The question is at which share of O replaced by N the distance to the site's neighbours of MgO (wurtzite) reaches 2.0529 Å, to within 0.0004 Å. We answer it by calculation with r2SCAN in the unnamed code. The calculations are limited to a fixed set of settings, namely 0, 2.78, 4.17 and 6.25 %, and no values in between are available.

We begin at 0 % and obtain 1.9752 Å. The first run used a setting at one end of the available range, and its value came out too low. Only settings on one side remain, so the next run uses 4.17 %. It gives 2.0519 Å. That moved toward the target without reaching it. The next run is further on, at 6.25 %, and gives 2.0530 Å. That lies within the tolerance of the target, so the search ends here.